# A crystal with a target minimum direct gap from a set of crystals that contain gallium

We screen 10 crystals that contain gallium for a minimum direct gap of 0.9 eV, within 0.1 eV, calculating one candidate after another with rVV10 in VASP.

Earlier calculations give the volume per atom of each candidate, listed below.

```
candidate          volume per atom (Å³)
KGaO2 (R-3m)                       12.7
AlGa2N3 (R3)                       11.6
ScGaIn2O6 (P-6m2)                  12.8
GaInSe2 (Cm)                       26.6
LuGaIn2O6 (P-6m2)                  13.4
Ga2O3 (C2/m)                       11.1
GaB2P3 (Imm2)                      14.5
GaB3P2N2 (Pmm2)                    14.0
GaN (zinc blende)                  12.0
Ga2B2AsN3 (Pmm2)                   14.8
```

In crystals that contain gallium, earlier results link a larger volume per atom mostly to a smaller minimum direct gap. This trend guides which candidate comes next.

The search begins with AlGa2N3, at 2.2 eV.

To lower the result, GaInSe2 is chosen for its larger volume per atom of 26.6 Å³. It gives 0.9 eV.

The result is within tolerance, and the search ends with this crystal after two runs.